### Searching films that contain oxygen for a target electron affinity

In this example we search 12 films that contain oxygen for an electron affinity of 4.53 eV, allowing 0.10 eV, and we calculate the electron affinity of one candidate at a time with PBE+D3(BJ) in SIESTA.

Earlier calculations provide the band gap for each of the candidates, and we collect these values in the table that follows.

| candidate | crystal structure | film | band gap (eV) |
|---|---|---|---|
| RbAlO2(010) | Pna2_1 | 4.0 Å | 2.29 |
| Ag2O(111) | Pn-3m | 5.6 Å | 0.67 |
| GaInO3(0001) | R-3 | 9.4 Å | 1.73 |
| ZnCdO2(11-20) | R3m | 6.7 Å | 1.05 |
| BaBiBrO2(100) | I4mm | 4.1 Å | 2.52 |
| Ba2LaSbO6(010) | C2/m | 9.1 Å | 2.14 |
| MgZnO2(10-10) | R-3m | 4.3 Å | 0.87 |
| KCaCO3F(11-20) | P-6m2 | 12.7 Å | 4.35 |
| Li2O(110) | antifluorite | 8.2 Å | 3.66 |
| Li2SO4(100) | P2_1/c | 8.1 Å | 5.98 |
| MgSiO3(10-11) | R-3 | 8.0 Å | 3.16 |
| Ba2SO(11-20) | R-3m | 8.3 Å | 2.57 |

Within films that contain oxygen, earlier results show that a smaller electron affinity is mostly found together with a larger band gap, and we let this guide the choice.

Beginning with MgSiO3(10-11), we find an electron affinity of 2.11 eV.

As the last result is too low, we pick Ag2O(111), whose band gap of 0.67 eV is smaller, and find 4.56 eV.

That falls within the tolerance, so the search ends here with this crystal after two runs.